### Which pressure gives Sr2ZrRuO6 (I4/m) the wanted lattice parameter a

The question was at which pressure the lattice parameter a of Sr2ZrRuO6 (I4/m) reached 5.6764 Å, within 0.0030 Å. We answered it with SevenNet-0 calculations in SevenNet 0.13.0. The available settings were 0, 1.5, 3 and 4.5 GPa. No others could be used.

We started at 1.5 GPa. The result was 5.6978 Å.

We had a value that was too high. The physics was clear: pressure usually shortens the lattice parameters. So 3 GPa came next. Its result was 5.6773 Å. That fell within the tolerance. No further run was needed.